The aim is to find the share of Sc replaced by In that brings the volume per atom of ScN (rock salt) to 11.77 Å³, within 0.08 Å³. Each run is a PBE calculation in VASP. For reference, the available settings are 0, 25, 50, 75 and 100 %, and no others.

The first run, at 75 %, gives 12.71 Å³. With the value too high and only one point so far, we add a run at 25 %, which gives 11.94 Å³.

The target is still ahead in the same direction. A run at 0 % gives 11.53 Å³. Neither 0 % nor 25 % gives a result within the tolerance, although the target of 11.77 Å³ lies between them and they are neighbours. The closer of the two is 25 %, at 11.94 Å³. Linear interpolation puts the target at about 15 %.